The aim here is to find the pressure at which Ba2SnPbO6 (P4/mmm) has a lattice parameter c of 8.36 Å, to within 0.01 Å, using MACE-MPA-0 in MACE 0.3.16. The calculations are limited to a fixed set of settings, namely 0, 2.5, 5 and 10 GPa.

The search begins at 0 GPa, with a result of 8.57 Å. So far the value is too high. Since pressure usually shortens the lattice parameters, the next run moves to the side that this points to, with 2.5 GPa, and gives 8.50 Å. The step helped, though not enough. Continuing to 5 GPa gives 8.45 Å. A straight line through the last two runs reaches the target at about 9.5 GPa. The nearest available setting is 10 GPa, which gives 8.36 Å. That meets the target: at 10 GPa, the result is 8.36 Å, after four runs in total.